My aim was to find the biaxial strain in its plane for which the electron affinity of GaSbBr6 (single layer) comes to 4.265 eV with an accuracy of 0.003 eV. I did this with AM05 in SIESTA 5.4.2. Before these calculations, I had relaxed the crystal structures with PBE. The settings available to me were 0, +1.5, +3 and +6 %, and no others.

I started at 0 % and got 4.257 eV.

The starting setting was already at the limit of the range, and the value was too low, so only one direction was left to search. The run with +1.5 % gave 4.264 eV.

Since this lies within the tolerance, I took it as the final result and stopped.